This section searches for the biaxial strain in the (001) plane that brings the strain normal to the plane of SiGe2SnO8 (C2/m) to 0.40 %, to within 0.09 %, using rigid-ion Morse calculations in LAMMPS. Calculations can be run only at the settings -1, -0.5, +0.5 and +1 %, so the answer has to be taken from among these values.

Starting at −1 %, the calculation gives 0.87 %. It is known that a crystal that is stretched in a plane usually gets thinner across it. As the value obtained so far is too high, the search moves to −0.5 %, and the result there is 0.44 %. This is within the tolerance of the target, so the search ends after two runs.